Goal: find, among 8 crystals of space group C2/m that contain gold, a crystal whose density of states near the Fermi level is 1.2 states/eV per atom give or take 0.1 states/eV per atom. Method: PBE, code: VASP, one crystal per run.

For each candidate, the mean nearest-neighbour distance is known from earlier calculations and is given in the following table.

```
candidate  mean nearest-neighbour distance (Å)
GaAuSe2                                 2.6701
In2AuSn2                                3.0025
Ca6MgAu                                 3.1795
GaAuS2                                  2.5135
GaAuTe2                                 2.9137
In2Au3Sn2                               2.8662
AgAu3Pd4                                2.8472
Ca6AlAu                                 3.1410
```

Earlier results tell us that for crystals of space group C2/m that contain gold, the density of states near the Fermi level is mostly higher when the mean nearest-neighbour distance is larger. That guides the choice here.

We begin with GaAuTe2 and obtain 0.5 states/eV per atom. To bring the value up we choose a larger mean nearest-neighbour distance: Ca6MgAu has 3.1795 Å and gives 1.2 states/eV per atom. This is close enough to the target of 1.2 states/eV per atom, and the search ends with this crystal after two runs.